For ZrSO (P2_13), we looked for the share of S replaced by Te at which the longitudinal speed of sound was 5.0 km/s, give or take 0.1 km/s. We ran PBE in the unnamed code at one setting after another. We restricted ourselves to 0, 25, 50, 75 and 100 %, because no calculations could be carried out at any other setting.

We started at 100 % and got 4.8 km/s. We had started at one end of the range, and the result there was already too low. Because no setting lay further out on that side, the search could only continue in the other direction. The next run used 75 % and returned 5.0 km/s. The run at 75 % gave 5.0 km/s, which met the target. In total we made two runs.